Among 10 crystals that contain oxygen, which one has a Young's modulus of 162.4 GPa, within 8.0 GPa? To answer this, we calculate the Young's modulus with WC in SIESTA 5.4.2, one candidate after another. We begin with known results. Earlier calculations provide the formation energy of each candidate, as listed below.

| candidate | structure | formation energy (eV/atom) |
|---|---|---|
| MgO | rock salt | −2.8763 |
| HfWO5 | Pmma | −2.8270 |
| SrBiSbO6 | P312 | −1.6595 |
| HfTiPb2O6 | Amm2 | −2.5913 |
| BaSrHf2O6 | Fm-3m | −3.5809 |
| ScInCu2O4 | P-3m1 | −1.8539 |
| Sr3PbO4 | Pm-3m | −2.5266 |
| Pb2SO | R-3m | −0.8543 |
| SrSb2O6 | P-31m | −1.9076 |
| KLaTi2O6 | Fm-3m | −3.3088 |

The choice is guided by a trend. For crystals that contain oxygen, those with a higher formation energy mostly show a lower Young's modulus.

1. We begin with Pb2SO. The result is 90.6 GPa.
2. The value is too low. A lower formation energy is called for, so SrBiSbO6 comes next (−1.6595 eV/atom). The result is 102.5 GPa.
3. Too low. We move to a lower formation energy and select Sr3PbO4, with −2.5266 eV/atom. There the value is 145.7 GPa.
4. A straight line through the two latest results suggests a formation energy of about −2.8618 eV/atom. Since MgO lies nearest, at −2.8763 eV/atom, it is calculated next. The value is 290.8 GPa.
5. Drawing a straight line through the last two points, we expect the target at a formation energy of roughly −2.5668 eV/atom. We take HfTiPb2O6 (−2.5913 eV/atom), the nearest remaining. The result is 161.0 GPa.

With this result the target is met. The search ends here.